The task is to find the pressure at which BeS (zinc blende) has a density of 2.80 g/cm³, to within 0.03 g/cm³. Calculations with PBE, run in the unnamed code, are used for this. Runs can be carried out at -2, -1, 0, 0.9, 2.1, 4.5, 9, 22.5 and 30 GPa, and at no other setting.

Starting at 2.1 GPa, the calculation gives 2.41 g/cm³. Result so far: too low. Physical basis for the next step: pressure raises the density. Next setting: 4.5 GPa, giving 2.46 g/cm³. A linear estimate gives about 20.82 GPa. The next run uses the nearest available setting, 22.5 GPa, and yields 2.80 g/cm³. This meets the target of 2.80 g/cm³ within the tolerance. The search is complete.